## GaP (zinc blende): minimum direct gap against biaxial strain in the (001) plane

For GaP (zinc blende), the minimum direct gap is to be brought to 2.083 eV within 0.020 eV by choosing the biaxial strain in the (001) plane. Runs use rSCAN in GPAW. The available settings are -1, 0, +1 and +2 %, and no others.

First run at 0 %: the result is 2.256 eV.

That is too high, and one run does not show which way to go. A second run at +1 % gives 2.083 eV. This is close enough, and the search ends.